The aim here is to find the share of Ba replaced by Pb at which BaSe (rock salt) has a bulk modulus of 51.0 GPa, to within 0.9 GPa. The runs were done with PBEsol in Quantum ESPRESSO. Calculations are available only at the following settings: 0, 25, 75 and 100 %.

The first run, at 100 %, gives 53.8 GPa.

The first run sat at one end of the available settings and its value came out too high. That leaves only the settings on one side, so the next run uses 25 %, which gives 42.5 GPa.

A straight line through the last two runs reaches the target at about 81 %. The nearest available setting is 75 %, which gives 49.2 GPa.

Neither 75 % nor 100 % gives a result within the tolerance, although these two neighbours enclose the target of 51.0 GPa. A straight line between their results reaches the target near 85 %. The best available setting is 75 %, which gives 49.2 GPa.